The task is to find the pressure at which the volume per atom of HfSi2GeO8 (Pmmm) reaches 9.46 Å³, within 0.03 Å³. Each run is a PBEsol calculation in GPAW. Only the settings 0, 5, 10 and 20 GPa are supported for runs.

The search starts at 20 GPa, where the result is 9.00 Å³.
It is known that pressure lowers the volume per atom. As the value so far is too low, 5 GPa is the appropriate next setting. It yields 9.45 Å³.
The target of 9.46 Å³ is met within the tolerance after two runs.